The target is a band gap of 1.36 eV, within 0.08 eV. There are 12 crystals of two elements to choose from. Candidates are calculated one by one, using PBEsol+D3(BJ) in Quantum ESPRESSO. The crystal structures were relaxed beforehand with r2SCAN. Each candidate comes with a known mean atomic mass. The values are listed here.

```
candidate,structure,mean atomic mass (u)
AuSn,P4/mmm,158
GaSb,I-4m2,96
AlP,zinc blende,29
CuSn,NiAs type,91
InBr3,R-3c,89
Al2Cu,I4/mcm,39
Sr2N,R-3m,63
AlAs,zinc blende,51
GaN,P4_2/mnm,42
GaN,zinc blende,42
InF3,R-3c,43
SnS2,Fd-3m,61
```

Among crystals of two elements, a higher mean atomic mass mostly goes with a smaller band gap. Earlier results show this. We use it to pick the next candidate. The first candidate is AuSn. Its band gap comes out at 0.00 eV. That is too low. So the next crystal should have a lower mean atomic mass. The choice is CuSn, with a mean atomic mass of 91 u. It gives 0.00 eV. Too low. The next candidate needs a lower mean atomic mass. That is AlAs, at 51 u. Its result is 1.33 eV. This meets the target. The crystal is AlAs, with 1.33 eV.